We have 15 point defects in crystals that contain nitrogen and want one whose change in volume per atom is −2.5 %, plus or minus 0.4 %. One candidate at a time, we calculate it with PET-MAD-S 1.6 in UPET.

Each candidate's distance to the site's neighbours is already known from earlier calculations, and the table shows them.

```
candidate  crystal structure                                                               defect  mean distance to neighbours (Å)
TaNbCN                  R-3m                                            W-doped, cell of 32 atoms                           2.2062
AlN                 wurtzite                                           Sc-doped, cell of 36 atoms                           2.0510
NbMo3C2N2               P3m1  S-doped, +1.2% biaxial strain in the (0001) plane, cell of 32 atoms                           2.3697
Ta2W2CN3                Cmm2                                           Nb-doped, cell of 32 atoms                           2.2342
Ta2W3C2N3               P3m1                                                              16.7% H                           2.1470
In2AsN                  P3m1                                                               25% Si                           2.5867
Al5Ga3N8                  Cm                                                              12.5% C                           1.9738
Sc4InN5                 R-3m                                                              6.67% O                           2.3045
TiMoN2                 P-6m2                    5.56% C, +0.8% biaxial strain in the (0001) plane                           2.1700
WN                   WC type                                           Zr-doped, cell of 36 atoms                           2.2661
Sc2AlN3               I4/mmm                                                             6.67% Se                           2.4859
HfTi4N5                 R-3m                                                                 5% S                           2.3788
ZrAlMoN3                I4mm                                                              16.7% S                           2.3094
AlGa2As2N              I-4m2                                           Zn-doped, cell of 30 atoms                           2.1979
Sc3InN4                 C2/m                                           Al-doped, cell of 32 atoms                           2.1520
```

So for point defects in crystals that contain nitrogen, the earlier results suggest a rule: when the distance to the site's neighbours is larger, the change in volume per atom is mostly larger too. We use that to pick candidates. The first candidate is In2AsN with 25% Si, which gives 7.1 %. The value is above the target, so we move to Al-doped Sc3InN4, with its smaller distance to the site's neighbours of 2.1520 Å. It gives −2.3 %. Since the result is within the tolerance of the target value, this is the crystal we wanted.